optB88-vdW calculations in SIESTA 5.4.2, one candidate at a time, are used to find which of 8 crystals that contain indium has a minimum direct gap of 0.29 eV to within 0.06 eV. The calculations used structures previously relaxed with PBE.

The mean atomic mass is already known for every candidate:

| candidate | mean atomic mass (u) |
|---|---|
| GaInBN3 (P3m1) | 39.6 |
| ScAlIn2N4 (P4mm) | 44.7 |
| AlIn5N6 (P31m) | 57.1 |
| Y2ScInN4 (Cm) | 49.2 |
| ScIn5N6 (Pmm2) | 58.6 |
| Ga3InO6 (R3) | 42.0 |
| Ga2InBN4 (Pm) | 40.1 |
| Sc4In3N7 (C2/m) | 44.5 |

The choice of candidates follows a trend seen earlier for crystals that contain indium. Those with a higher mean atomic mass mostly have a smaller minimum direct gap.

1. The search starts at Sc4In3N7, which gives a minimum direct gap of 1.73 eV.
2. Too high, so a crystal with a higher mean atomic mass is next: ScIn5N6 (mean atomic mass 58.6 u). It gives 0.31 eV.

This crystal matches the target within the tolerance, which ends the search after two runs.